**Biaxial strain in the (001) plane required for a given density of Al2GaAs2P (Cm)**

The aim is to find the biaxial strain in the (001) plane at which the density of Al2GaAs2P (Cm) reaches 3.91 g/cm³, within 0.01 g/cm³. This is determined by calculations with SevenNet-0+D3(BJ) in SevenNet 0.13.0. The runs are restricted to the settings -2.25, -1.5, -0.75 and 0 %.

The first run, at 0 %, gave 3.85 g/cm³. As the result is too low and stretching a crystal usually lowers its density, the search was moved accordingly. With −1.5 %, 3.91 g/cm³ was obtained. The required value of 3.91 g/cm³ is reproduced within the tolerance. No further settings were tried.